Calculations with PBE in the unnamed code are used to determine the pressure at which the volume per atom of GaSb (rock salt) equals 22.73 Å³, within 0.20 Å³. Runs can be performed at -2, -1, 0, 0.3, 0.7, 1.5, 3, 5, 7.5 and 10 GPa, and at no other setting.

Starting at 0 GPa, the calculation returns 24.37 Å³. It is known that pressure lowers the volume per atom. As the value was too high, the search moved to 0.7 GPa, and the result was 24.07 Å³.

The linear estimate from the last two runs is about 3.83 GPa. The run is made at 3 GPa, the nearest available setting, and gives 23.21 Å³. A linear estimate based on the last two runs points to about 4.28 GPa, and the nearest available setting, 5 GPa, yields 22.59 Å³. This is within the tolerance, and the search was stopped after four runs.